For RuO2 (rutile), the pressure is varied until the lattice parameter c comes within 0.0004 Å of 3.0895 Å, with each setting calculated in Quantum ESPRESSO at the PBEsol level. Only the settings 0, 1.5, 3 and 4.5 GPa are available for runs.

A first calculation at 0 GPa yields 3.0922 Å. The next setting is 1.5 GPa, since the value so far is too high and pressure usually shortens the lattice parameters. The run with 1.5 GPa returns 3.0894 Å. With this result inside the tolerance, the search is complete after two runs. For a result of exactly 3.0895 Å, interpolation between the runs gives a setting of approximately 1.45 GPa.